## Tuning the lattice parameter c of H4C9N2O (C2/m): a search over pressure

At which pressure does the lattice parameter c of H4C9N2O (C2/m) come to 3.5282 Å, within 0.0100 Å? Calculations with r2SCAN+D3(BJ), run in the unnamed code, are used to find out. The settings open to calculation are limited to 0, 1, 2 and 4 GPa.

Starting at 0 GPa, the result is 3.7187 Å. At this stage the result is too high. It is known that pressure usually shortens the lattice parameters, so the search moved to 2 GPa, which gave 3.5350 Å. This lies within the tolerance, so the search ends here.